# Identifying a crystal with a required minimum direct gap among crystals of space group P6_3mc

This section describes a search among 9 crystals of space group P6_3mc for a minimum direct gap of 2.400 eV (tolerance 0.200 eV). Candidates were calculated sequentially with GLLB-SC in GPAW 26.7.0. Prior to these calculations, the geometries were optimised with PBEsol. Known values of mean atomic mass for the candidates are collected in the table below.

```
candidate	mean atomic mass (u)
ZrSi2C3	31
SiSn	73
ZnS	49
CdS	72
MgS	28
SiGeO4	27
HfSi2C3	45
GeC	42
CdZnS2	60
```

The choice of the next candidate draws on earlier results for crystals of space group P6_3mc, in which a higher mean atomic mass was mostly accompanied by a smaller minimum direct gap.

The calculation for CdZnS2, the first candidate, gives 2.683 eV. Since the result is too high, a candidate with a higher mean atomic mass was selected, namely CdS (72 u), which gives 2.395 eV. This is the crystal sought, identified after two runs.